The biaxial strain in the (0001) plane at which ZrNbCN (R3m) reaches a target volume per atom

At which biaxial strain in the (0001) plane does the volume per atom of ZrNbCN (R3m) come to 12.049 Å³, within 0.020 Å³? Calculations with PBE in CP2K are used to answer this. Calculations are available only at the following settings: -1, 0, +1 and +2 %.

Starting at -1 %, the result is 11.746 Å³. It is known that stretching a crystal usually gives it more volume. With the current value too low, the next run therefore uses 0 % and returns 11.901 Å³. On a straight line through the two latest runs, the target falls at about +1.0 %. At +1 %, the nearest setting, the value is 12.048 Å³. That is within the tolerance: +1 % gives 12.048 Å³, and three runs were needed in all.